The task is to pick, from 12 crystals of space group Cm, one with an effective hole mass of 0.309 mₑ, allowing 0.060 mₑ either way. The effective hole mass of each candidate is calculated with r2SCAN in VASP 6.6.1, one at a time.

We begin with what earlier calculations tell us: the band gap of every candidate, shown in the table below.

| candidate | band gap (eV) |
|---|---|
| In6AsP5 | 0.84 |
| Al5GaP4N2 | 0.60 |
| Cd3HgTe3Se | 0.44 |
| Cs3P2Br7Cl2 | 1.99 |
| Al2GaIn2SbAs4 | 0.84 |
| MgTiO3 | 2.96 |
| Y2AlBN4 | 2.17 |
| Al2InBN4 | 2.54 |
| Cd4HgTe2Se3 | 0.55 |
| Al4In2P5N | 0.31 |
| Sr2Mg3CdBi2Sb2 | 1.02 |
| Al2Ga2InP5 | 1.83 |

To choose among the candidates, we relied on a trend seen in earlier results for crystals of space group Cm: a larger band gap mostly goes with a larger effective hole mass.

The first candidate is In6AsP5, and its effective hole mass comes out as 0.162 mₑ. The result is below the target. Following the rule of thumb, we turn to a larger band gap and try Sr2Mg3CdBi2Sb2 (1.02 eV), which gives 0.193 mₑ. The last two results define a straight line, which meets the target at a band gap of about 1.69 eV. Of the remaining candidates, Al2Ga2InP5 with 1.83 eV is nearest to this, and it gives 0.307 mₑ. With this result the crystal meets the requirement, and the search stops.